## Dependence of the maximum zone-centre phonon frequency without LO shift of SrRu2O6 (P-31m) on biaxial strain in the (10-10) plane

This section finds the biaxial strain in the (10-10) plane giving SrRu2O6 (P-31m) a maximum zone-centre phonon frequency without LO shift of 625.29 cm⁻¹, within 0.80 cm⁻¹, using GAM calculations in VASP. Runs exist for -1.6, -0.8, 0, +0.8 and +1.6 % only. Other settings are not covered.

At −0.8 %, the first calculation yields 620.46 cm⁻¹. The result is too low. A second point at +0.8 % is needed to establish the direction. It gives 613.01 cm⁻¹.

Fitting a straight line to the last two results puts the target near −1.84 %. The run at −1.6 %, the closest available setting, gives 625.01 cm⁻¹. With 625.01 cm⁻¹ at −1.6 %, the target of 625.29 cm⁻¹ is met after three runs.